Finding the share of N replaced by P that gives NbN (NiAs type) a desired lattice parameter c

To find out which share of N replaced by P gives NbN (NiAs type) a lattice parameter c of 5.5506 Å, within 0.0200 Å, we carry out a series of PBE calculations in Quantum ESPRESSO. Calculations are available only at the following settings: 0, 5.56, 12.5 and 25 %.

The search opens with a run at 25 %, which gives 5.9277 Å. Starting at the limit of the range, the first run gave too high a value. The remaining settings all lie on one side of it. Of these, 5.56 % comes next. Its run gives 5.6068 Å.

A straight line through the last two runs reaches the target at about 2.2 %. The nearest available setting is 0 %, which gives 5.5645 Å. At 0 % we obtain 5.5645 Å, which meets the target. The search needed three runs.